This search targets a change in volume per atom of -6.195 % (within 0.200 %) for MoSiC2 (P3m1), varying the pressure. All runs use PBEsol in the unnamed plane-wave code. Runs can be performed at 4, 8, 12 and 16 GPa, but not at any intermediate setting.

At 12 GPa, the first result is -4.702 %.

This is too high, and one run does not show which way to go, so we try 4 GPa, which gives -1.686 %.

Drawing a straight line through the latest two points puts the target near 16.0 GPa. At 16 GPa, the closest setting, the result is -6.058 %.

The result falls within the tolerance, and no further runs are needed.